A transverse speed of sound of 1.680 km/s, with a tolerance of 0.050 km/s, is to be found among 12 crystals of space group P4/mmm that contain bromine. Each candidate is calculated separately with PET-MAD-S 1.6 in UPET.

The known values of mean atomic mass for all candidates are given in the following table.

```
candidate,mean atomic mass (u)
Tl2BrCl,131.03
Na2BrF,36.22
Cs2IBr,118.16
CsSnI2Br,117.06
Li2BrCl,32.31
SrCaAsBr,70.63
Cs2GeSnBr6,93.66
CsGeI2Br,107.85
NaLiBr2,47.43
NaAgBr2,72.67
LaSc2S4Br,54.62
SrLi4Se2Br2,48.13
```

Since earlier results for crystals of space group P4/mmm that contain bromine show that a lower transverse speed of sound is mostly found together with a higher mean atomic mass, the candidates were chosen accordingly.

LaSc2S4Br was calculated first and gives 2.236 km/s.

Too high a value is obtained, so the search moves to a higher mean atomic mass. Cs2GeSnBr6, at 93.66 u, gives 1.649 km/s.

The result lies within tolerance, so this is the crystal being searched for.